The aim is to find the biaxial strain in the (001) plane at which the in-plane stress of AlAg2BS4 (I-4) reaches 0.70 GPa, to within 0.09 GPa. The in-plane stress is calculated with optB88-vdW in SIESTA 5.4.2. Calculations are available only at the following settings: -1.5, -0.75, +0.75 and +1.5 %.

Starting at +0.75 %, the result is 0.51 GPa. Because more stretching needs more tensile stress, a value that is too low points the search towards +1.5 %, where the result is 0.98 GPa. The target of 0.70 GPa is bracketed by the neighbouring settings +0.75 % and +1.5 %, but neither result lies within the tolerance. The closest is +0.75 %, which gives 0.51 GPa. A linear interpolation between the two results suggests that the target would be reached at around +1.05 %. No setting is therefore selected.